### Strain along [001] under uniaxial stress as a control on the transverse strain of Ga2Te5 (I4/m)

The task was to find the strain along [001] under uniaxial stress that brought the transverse strain of Ga2Te5 (I4/m) to −0.225 %, within 0.060 %. Calculations were done with r2SCAN in the unnamed code. Only the settings -2.4, -1.2, +1.2 and +2.4 % were accessible to the calculations.

The search began at −2.4 %, with a result of 0.686 %. The value was too high. Since a crystal that is stretched in one direction usually shrinks across it, the next run used −1.2 %, which gave 0.333 %. From a straight line through the last two points, the target lay at about +0.7 %. The run at +1.2 %, the nearest setting, gave −0.264 %. It was within the tolerance, so the search stopped there.